The aim is to find the strain along [010] under uniaxial stress at which the volume per atom of ZrTi2Pb3O9 (Cmm2) reaches 14.16 Å³, to within 0.01 Å³. This is determined from calculations with PBE in Quantum ESPRESSO. Results can only be obtained for 0, +1.2, +2.4 and +3.6 %.

The first run, at 0 %, gives 14.27 Å³.

With the first result too high at an end of the range, only one side of the settings was left to try. Setting +2.4 % came next and yielded 14.09 Å³.

A straight line through the last two runs reaches the target at about +1.5 %. The nearest available setting is +1.2 %, which gives 14.16 Å³.

This meets the target within the tolerance, so the search is complete after three runs.